The task is to find which of 13 crystals of space group I-42d has a band gap of 1.91 eV, within 0.10 eV. The band gap is calculated for one candidate at a time with PBEsol in Quantum ESPRESSO.

Earlier calculations give the following values of mean nearest-neighbour distance for the candidates.

\begin{tabular}{lr}
\hline
candidate & mean nearest-neighbour distance (Å) \\
\hline
GaCuTe2 & 2.5712 \\
MgCdTe2 & 2.7926 \\
ZnGeP2 & 2.3341 \\
InBN2 & 1.7464 \\
ZnSnP2 & 2.3993 \\
Al2CS & 2.0598 \\
AlGaBi2 & 2.7441 \\
BeSiN2 & 1.7517 \\
ZnSiP2 & 2.2765 \\
InAlSb2 & 2.7022 \\
ZnCN2 & 1.4146 \\
AlCuS2 & 2.2685 \\
CuSbN2 & 2.0425 \\
\hline
\end{tabular}

Earlier results for crystals of space group I-42d show that those with a larger mean nearest-neighbour distance mostly have a smaller band gap. This guides the choice of candidates. The first calculation, for Al2CS, gives 1.54 eV. This is below the target, so a crystal with a smaller mean nearest-neighbour distance is taken next: CuSbN2, with a mean nearest-neighbour distance of 2.0425 Å. It gives 0.00 eV. For CuSbN2, the result departs from the target instead of approaching it. This indicates that the mean nearest-neighbour distance does not account for everything. The search continues nonetheless. Since the value falls short of the target, the search moves to a smaller mean nearest-neighbour distance and takes ZnCN2 (1.4146 Å). Its result is 3.49 eV. A linear estimate from the last two results puts the target near a mean nearest-neighbour distance of 1.6989 Å. The nearest remaining candidate is InBN2 (1.7464 Å), which yields 1.87 eV. This lies within the tolerance, which identifies this crystal as the one sought.